Determination of the pressure at which La2TiFeO6 (P4/mmm) attains a given density

Calculations with MACE-MPA-0 in MACE are used to determine the pressure at which the density of La2TiFeO6 (P4/mmm) equals 6.63 g/cm³, within 0.01 g/cm³. Calculations can be carried out at the following settings only: 0, 1.5, 3 and 6 GPa.

A first run is made at 0 GPa, and a value of 6.39 g/cm³ is obtained. The next setting is fixed by the observation that pressure raises the density. As the present value is too low, the run is made at 1.5 GPa. It gives 6.46 g/cm³. If the last two points are joined by a straight line, the target is met at roughly 5.1 GPa. At 6 GPa, the nearest setting that can be used, the result is 6.63 g/cm³. Since this lies within the tolerance, no further run is needed.